For KNaNbSbO6 (F-43m), the biaxial strain in the (110) plane is sought that gives an electronic permittivity of 4.97, with a tolerance of 0.01. All runs use PBE in VASP. The available settings are limited to -1.5, 0, +1.5 and +3 %, and each run uses one of these.

At 0 % the first result is 4.75. This is too low. As the direction is not yet known, a second run is made at +1.5 %, giving 4.85. The last two runs, joined by a straight line, place the target at about +3.3 %. At +3 %, the nearest setting available, the result is 4.97. The value is within the tolerance, which ends the search after three runs.